Here we search for the thickness of a film with (001) faces that gives Na3SbSe4 (I-43m) a minimum direct gap of 1.522 eV, within 0.030 eV. Each run is a calculation with r2SCAN+D4 in the unnamed plane-wave code. Before these calculations, the crystal structures had been relaxed with a different method, PBEsol. One practical point before we go on: calculations can be done only at 7.4, 11.1, 14.8 and 18.5 Å.

At 7.4 Å, the first calculation gives 1.971 eV.
Here is what we know so far: the first run used the end of the range, and its value is too high. The remaining settings all lie on one side of it. Trying 11.1 Å next, we get 1.634 eV.
The last step went the right way but not far enough, so we go further, to 14.8 Å. This gives 1.509 eV.
This result is within the tolerance, and we are done after three runs.